Calculations at the Stillinger-Weber level in LAMMPS 22 Jul 2025 were used to locate the biaxial strain in the (100) plane at which ZnCd6Te6S (Cm) attains a mean nearest-neighbour distance of 2.689 Å, to within 0.001 Å. Runs can be carried out only at -0.5, 0, +0.5 and +1 %, with no intermediate settings.

We began at 0 %, which yields 2.685 Å. It is known that stretching a crystal usually moves its atoms apart. As the value reached so far is too low, the search moves to the side this points to, where +1 % gives 2.693 Å. From a straight line through the last two points, the target should lie at roughly +0.50 %. The run at +0.5 %, the nearest setting available, yields 2.689 Å. With 2.689 Å at +0.5 %, the target of 2.689 Å is reached after three runs.